Using PBE0 in VASP 6.6.1, we determined the biaxial strain in the (001) plane required for the minimum direct gap of W2MoSi6 (C222) to equal 1.643 eV within 0.010 eV. Structural relaxation had been performed separately, using PBEsol, before the properties were calculated. Runs are available at -1, -0.5, 0, +0.5 and +1 % and at no other settings.

The first run was performed at 0 % and gave 1.716 eV.

With the value too high and only one run available, the direction was uncertain, so a second calculation was carried out at −0.5 %. It gave 1.786 eV.

From a linear estimate through the last two runs, the target should be reached at roughly +0.52 %. At +0.5 %, the closest accessible setting, the value was 1.648 eV.

The target is satisfied at +0.5 %, where the value is 1.648 eV. This required three runs.